Looking for the biaxial strain in its plane that gives Ge2SeS (single layer) a band gap of 0.942 eV (within 0.040 eV). Using PBEsol in Quantum ESPRESSO. We can compute at -1.2, 0, +1.2 and +2.4 % and at no other settings.

Initial setting -1.2 %. Got 0.825 eV. The value from the first run was too low. That run was already at an end of the available settings. So the search moves to the one side left. Next is +1.2 %, with 1.167 eV.

By a straight line through the last two points, the target lies at about -0.4 %. The run at 0 %, the closest setting available, gives 1.022 eV. None of the settings gives a result within the tolerance. The target, 0.942 eV, lies between the results of the neighbours -1.2 % and 0 %. 0 % is nearest, with 1.022 eV. A straight line between them gives about -0.5 % at the target.

Table of runs, in order:

\begin{tabular}{lr}
\hline
strain (\%) & band gap (eV) \\
\hline
-1.2 & 0.825 \\
1.2 & 1.167 \\
0 & 1.022 \\
\hline
\end{tabular}